To find out which number of layers gives SnO (Pmn2_1) a minimum direct gap of 2.8 eV, within 0.1 eV, we carry out a series of PBE+D3(BJ) calculations in VASP 6.6.1. Calculations are available only at the following settings: 1, 2, 3 and 4 layers.

A first calculation at 4 layers yields 2.0 eV. The opening run was placed at the edge of the range of settings. Its result fell short of the target, which leaves only the settings on one side to explore. Moving to 2 layers gives 2.3 eV. The last step went the right way but not far enough, so we go on to 1 layer, which gives 2.8 eV. This is within the tolerance, so the search ends here after three runs.

The following table gathers the runs described in this section, arranged in the order in which they were performed.

| layers | minimum direct gap (eV) |
|---|---|
| 4 | 2.0 |
| 2 | 2.3 |
| 1 | 2.8 |